I searched 13 crystals of four elements for one with a density of 4.650 g/cm³, allowing 0.100 g/cm³ either way. The density of each candidate came from a separate rVV10 calculation in the unnamed code.

Before starting, we already had the mean atomic mass for all candidates, given in the following table.

| candidate | structure | mean atomic mass (u) |
|---|---|---|
| SnBiSbS4 | R3m | 83 |
| GeSnSb4Te8 | Cm | 121 |
| Cd4Te2SeS | Pmm2 | 102 |
| Ca2NbBiO6 | Pmm2 | 48 |
| HfVPd3Se10 | Cm | 89 |
| Ge4Te2SeS | Pm | 82 |
| InBiTeS2 | Pm | 103 |
| VMo3Te4S4 | Pm | 81 |
| TiSi2SnC2 | P3m1 | 41 |
| Zr2AlRh4As | R-3m | 87 |
| Pd2TeSeS2 | P2_1 | 81 |
| PtMo3Te2Se6 | Pm | 101 |
| Ga3Sb2As3N4 | P3m1 | 61 |

For crystals of four elements, earlier results suggest a trend: the mean atomic mass and the density tend to rise together, so those with a higher mean atomic mass mostly have a higher density. This guides which one to pick. For the first run I took PtMo3Te2Se6, and the result is 7.269 g/cm³. This is more than the target, which points toward a lower mean atomic mass. Ca2NbBiO6, with 48 u, gives 4.716 g/cm³. That is close enough to 4.650 g/cm³, so the search stops with this crystal.